For BiSCl (Pnma), we want the share of Cl replaced by I that gives a formation energy of -0.6897 eV/atom within 0.0100 eV/atom. Calculations with r2SCAN+D3(BJ) in VASP settle this. The set of possible settings is limited to 0, 25, 50, 75 and 100 %.

Our first run is at 25 %. It yields -0.7830 eV/atom. We are below the target and cannot yet tell which way to move, so we run at 75 %. The result is -0.6884 eV/atom. This is within the tolerance, so the search ends here. Between the runs, exactly -0.6897 eV/atom is reached at about 74.3 %, by interpolation.